## Locating the pressure at which RePbSe2S2 (P3m1) attains a target mean nearest-neighbour distance

We determine the pressure at which the mean nearest-neighbour distance of RePbSe2S2 (P3m1) reaches 2.5853 Å within 0.0009 Å, using rev-vdW-DF2 calculations in VASP. Calculations are available only at the following settings: 0, 1.5, 3 and 6 GPa.

Starting at 6 GPa, the calculation returns 2.5735 Å. The current value is too low. Since pressure usually brings the atoms closer together, the next run uses 1.5 GPa and gives 2.5833 Å.

A straight line through the last two runs reaches the target at about 0.6 GPa. The nearest available setting, 0 GPa, gives 2.5879 Å. Neither 0 GPa nor 1.5 GPa, two neighbouring settings whose results enclose the target of 2.5853 Å, comes within the tolerance. 1.5 GPa is closest, with 2.5833 Å. By linear interpolation, the target would be reached at about 0.8 GPa.

The runs, in chronological order, are summarized in the following table.

| pressure (GPa) | mean nearest-neighbour distance (Å) |
|---|---|
| 6 | 2.5735 |
| 1.5 | 2.5833 |
| 0 | 2.5879 |